The aim here is to find at which pressure the band gap of Pb6Se5S (C2/m) comes to 0.204 eV, within 0.010 eV. I answer this with PBE calculations in VASP. Calculations can be carried out only at the following settings: 0, 1, 2 and 4 GPa.

My first run used 0 GPa and gave a value of 0.445 eV.

Starting from an extreme setting gave a value that was too high. With every remaining setting on one side, 2 GPa was tried next, and the result was 0.324 eV.

The last two runs, joined by a straight line, point to about 4.0 GPa. At 4 GPa, the closest available setting, I obtained 0.208 eV.

This is close enough to 0.204 eV to fall within the tolerance, so no further runs were needed.